Screening films with (11-20) faces for a specified surface energy

Among 12 films with (11-20) faces, a surface energy of 1.146 J/m², within 0.070 J/m², is sought. Each candidate is calculated in turn with PBEsol in the unnamed plane-wave code. Values of the mean nearest-neighbour distance, taken from earlier calculations, are listed for all candidates.

<table>
<tr><th>candidate</th><th>crystal structure</th><th>film</th><th>mean nearest-neighbour distance (Å)</th></tr>
<tr><td>Mg2CdHgTe4(11-20)</td><td>P3m1</td><td>9.2 Å</td><td>2.75</td></tr>
<tr><td>La3YO6(11-20)</td><td>P3m1</td><td>5.8 Å</td><td>2.22</td></tr>
<tr><td>HfCdO3(11-20)</td><td>R3c</td><td>5.5 Å</td><td>2.02</td></tr>
<tr><td>HfSiC2(11-20)</td><td>R3m</td><td>6.6 Å</td><td>1.91</td></tr>
<tr><td>PdTe2(11-20)</td><td>CdI2 type</td><td>6.1 Å</td><td>2.62</td></tr>
<tr><td>ThAg2(11-20)</td><td>P6/mmm</td><td>12.0 Å</td><td>2.91</td></tr>
<tr><td>YAl2Si2(11-20)</td><td>P-3m1</td><td>8.4 Å</td><td>2.56</td></tr>
<tr><td>In3AsP2(11-20)</td><td>P3m1</td><td>4.2 Å</td><td>2.51</td></tr>
<tr><td>Sr2Au2AsP(11-20)</td><td>P-6m2</td><td>6.6 Å</td><td>2.67</td></tr>
<tr><td>MoSiC2(11-20)</td><td>P3m1</td><td>4.6 Å</td><td>1.86</td></tr>
<tr><td>TaPbSe2(11-20)</td><td>P-6m2</td><td>3.4 Å</td><td>2.64</td></tr>
<tr><td>TiAl2W3C2(11-20)</td><td>P3m1</td><td>4.5 Å</td><td>2.20</td></tr>
</table>

Within films with (11-20) faces, earlier results show mean nearest-neighbour distance and surface energy mostly moving in opposite directions, a larger mean nearest-neighbour distance with a lower surface energy. This guides the search.

1. First candidate: TaPbSe2(11-20). Its surface energy comes out as 0.897 J/m².
2. The value falls short of the target, so the next candidate has a smaller mean nearest-neighbour distance. In3AsP2(11-20), at 2.51 Å, gives 0.519 J/m².
3. The rule of thumb fails for In3AsP2(11-20), whose result lies further from the target. The mean nearest-neighbour distance is not the only factor. Since the value was below the target, the search moved to a smaller mean nearest-neighbour distance with TiAl2W3C2(11-20), at 2.20 Å, which gave 2.839 J/m².
4. This is too high, so the next candidate has a larger mean nearest-neighbour distance: La3YO6(11-20), with 2.22 Å. It gives 1.171 J/m².

This is within the tolerance, and the search stops at this crystal after four runs.